## Determination of the thickness of a film with (010) faces that sets the band gap of MgSiN2 (Pna2_1)

The task is to find the thickness of a film with (010) faces at which the band gap of MgSiN2 (Pna2_1) reaches 4.371 eV, within 0.020 eV. This is determined by calculations with HSE06@PBE in GPAW 26.7.0. Structures were taken from a prior relaxation with r2SCAN. Only the settings 6.5, 9.7, 12.9 and 16.2 Å can be run.

A first calculation at 12.9 Å yields 4.324 eV. As the value is too low and one run gives no direction, a second calculation is performed at 9.7 Å, with the result 4.252 eV. The previous step led away from the target, so 16.2 Å, on the other side, is tried next. The result is 4.369 eV. The deviation from the target is within the tolerance, which ends the search.